Screening crystals of two elements by volume per atom

We want to find, among 11 crystals of two elements, one with a volume per atom of 10.7 Å³ give or take 1.0 Å³. Each candidate is calculated in turn using VASP 6.6.1 with PBE.

For every candidate the mean atomic mass is known in advance, as shown here.

```
candidate     structure  mean atomic mass (u)
Zn3Se          P6_3/mmc                 68.78
Mg5Se              Cmmm                 33.42
Zn2Pb3           P4/mmm                150.47
B3As5               R3m                 50.88
SiPb          rock salt                117.64
Ba2Mg            P6/mmm                 99.66
CsI         zinc blende                129.91
BaNb            WC type                115.12
CdSi3            P4/mmm                 49.17
Sb2Se      antifluorite                107.50
SnO3               R-3m                 41.68
```

In earlier results for crystals of two elements, the volume per atom was mostly larger where the mean atomic mass was higher. We use that to pick the next candidate. Our first calculation is for SiPb, with a result of 25.1 Å³. That is too high, so we move to a crystal with a lower mean atomic mass: Ba2Mg, at 99.66 u. It gives 44.9 Å³. This did not go as the rule of thumb suggested: Ba2Mg took us further from the target, so there is more to it than the mean atomic mass. We need to come down, so we try SnO3, whose mean atomic mass of 41.68 u is lower. The calculation gives 11.2 Å³. Since the value is within the tolerance, this is the crystal the search was meant to find.